The target is a density of 17.309 g/cm³, within 0.500 g/cm³, among 10 crystals that contain osmium. Each candidate is calculated separately with r2SCAN in VASP. The candidates and their known mean atomic mass are as follows:

| candidate | mean atomic mass (u) |
|---|---|
| Cd2Os2O7 (Fd-3m) | 65 |
| OsRe7 (P-6m2) | 187 |
| ScOs2 (P6_3/mmc) | 142 |
| OsSe4 (C2/m) | 101 |
| Ca2GaOsO6 (Fm-3m) | 44 |
| Os2Bi2O7 (Fd-3m) | 83 |
| LuYMgOs (F-43m) | 120 |
| OsS2 (Pnnm) | 85 |
| Cd3Os4Si3 (C2/m) | 118 |
| OsRe (Pmma) | 188 |

For crystals that contain osmium, earlier results link a higher mean atomic mass to a higher density in most cases, which guides the choice of candidate. The first result, for Cd2Os2O7, is 8.958 g/cm³. The value is too low, so ScOs2 is tried next for its higher mean atomic mass of 142 u. It gives 14.230 g/cm³. A straight line through the last two results puts the target at a mean atomic mass of about 187 u. Of the crystals left, OsRe7 comes nearest (187 u), and it gives 21.222 g/cm³. Of all three runs, the one closest to the goal was that of ScOs2, at 14.230 g/cm³. By the results so far and the guiding rule, the crystal sought should have a mean atomic mass between 142 u and 187 u, yet no candidate still untried lies there, and the search ends.